## Mean nearest-neighbour distance of Zn3SeS2 (P6_3mc) as a function of pressure

For Zn3SeS2 (P6_3mc), the mean nearest-neighbour distance depends on the pressure. Using Stillinger-Weber in LAMMPS 22 Jul 2025, we search for the pressure that gives 2.3346 Å, within 0.0030 Å. Consider only 0, 2, 4, 6 and 8 GPa, since runs at any other setting are not possible here.

At 0 GPa, the calculation yields 2.3645 Å. The current result is too high. It is known that pressure usually brings the atoms closer together. The search therefore moves to 2 GPa, which gives 2.3480 Å. A straight line through the last two runs reaches the target at about 3.6 GPa. The nearest available setting is 4 GPa, which gives 2.3343 Å. The tolerance is satisfied, and the search is complete.